The task is to find the share of Cd replaced by Hg that puts the lattice parameter a of CdTe (zinc blende) at 6.6580 Å, with a tolerance of 0.0007 Å. We calculate with MACE-MPA-0, using MACE. The available settings are 0, 25, 50, 75 and 100 %. There are no runs at any other setting.

First run, at 0 %: 6.6535 Å.

We started at one end of the settings and landed too low. So the search continues on the only side left, with 50 %, giving 6.6580 Å.

Inside the tolerance. The search finishes after two runs.